We seek the biaxial strain in the (0001) plane at which NaBiS2 (R-3m) has a minimum direct gap of 1.637 eV, within 0.010 eV. The answer comes from PBEsol calculations in VASP 6.6.1. Only the settings -1.6, -0.8, 0, +0.8 and +1.6 % are available for runs.

At 0 %, the first run yields 1.543 eV. This value is too low. With only one run, the direction is open. A second run at −1.6 % gives 1.642 eV. This is close enough to the target of 1.637 eV. The search stops here.